The volume per atom of Ag (fcc) should come to 16.80 Å³, within 0.06 Å³. The question is which pressure achieves this. Runs with PBEsol in the unnamed plane-wave code are used to find out. Settings are fixed in advance. They are -1, 0, 2.1, 15 and 30 GPa, and runs are possible at these only.

The opening run uses 15 GPa. It yields 15.13 Å³. So far the result is too low. Since pressure lowers the volume per atom, the search moves to 2.1 GPa. That run gives 16.38 Å³. The last two runs suggest, on a straight line, a setting of about -2.2 GPa. The nearest available one is -1 GPa. At -1 GPa, the value is 16.81 Å³. The result meets the target of 16.80 Å³ within the tolerance. The search stops after three runs.